Our target is a density of states near the Fermi level of 0.79 states/eV per atom, within 0.03 states/eV per atom, among 9 crystals that contain tantalum. Candidates are calculated one at a time with HSE06 in the unnamed code. Structural relaxation was carried out separately, with r2SCAN, ahead of these calculations. We start from the mean atomic mass, known in advance for all candidates:

\begin{tabular}{lr}
\hline
candidate & mean atomic mass (u) \\
\hline
Ta6Nb (C2/m) & 168.4 \\
TiTaMo2Si4 (Pmm2) & 66.6 \\
Ta3Nb (Fm-3m) & 158.9 \\
Ta2CN (Cmc2\_1) & 97.0 \\
Ta3Mo (Fm-3m) & 159.7 \\
TaNi3 (P6\_3/mmc) & 89.3 \\
Ti3TaSi2Ge2 (Pmmm) & 65.7 \\
TaAu (P4/mmm) & 189.0 \\
TaRu3 (P6\_3/mmc) & 121.0 \\
\hline
\end{tabular}

In earlier results for crystals that contain tantalum, candidates with a higher mean atomic mass mostly also had a higher density of states near the Fermi level, so we let the mean atomic mass steer the search.

We begin with Ta2CN, whose density of states near the Fermi level comes out at 0.42 states/eV per atom.

The value lies below the target, so we move to Ta3Nb, whose higher mean atomic mass of 158.9 u should help. It gives 1.15 states/eV per atom.

A linear estimate from the two latest results points to a mean atomic mass around 128.4 u, and TaRu3 (121.0 u) is the nearest candidate still left. It gives 0.78 states/eV per atom.

That result lies within the tolerance, which makes this crystal the one sought. The search took three runs in total.